### Search among crystals that contain cobalt for a given density of states near the Fermi level

Goal: a density of states near the Fermi level of 1.24 states/eV per atom, within 0.03 states/eV per atom, among 8 crystals that contain cobalt. One candidate per run, calculated with PBEsol in FLEUR MaX-R8.1.

The following table gives the mean atomic mass of every candidate, known in advance.

```
candidate,mean atomic mass (u)
CoNiB2 (Pmn2_1),34.8
Al2CoRh (Heusler),54.0
Co4Ni (Immm),58.9
ZrCo2Si6 (Immm),42.0
CoRuSiGe (P4mm),65.2
Co3Mo (P6_3/mmc),68.2
CoRu2 (fluorite),87.0
FeCo2Pd (P2_1/m),70.0
```

Among crystals that contain cobalt, earlier results show that a higher mean atomic mass mostly goes with a higher density of states near the Fermi level. This guides the choice of candidates. The search starts with CoNiB2, whose density of states near the Fermi level comes out as 0.46 states/eV per atom. To raise the result, CoRu2 is tried, with a higher mean atomic mass of 87.0 u. It gives 1.45 states/eV per atom. The last two results give a linear estimate of about 75.9 u for the mean atomic mass, so FeCo2Pd, at 70.0 u, is next. It gives 1.07 states/eV per atom. The search ended without a match. Based on the results so far and the search rule, the wanted crystal should have a mean atomic mass between 70.0 u and 87.0 u, but no untried candidate falls in that range. The closest result was that of FeCo2Pd, at 1.07 states/eV per atom.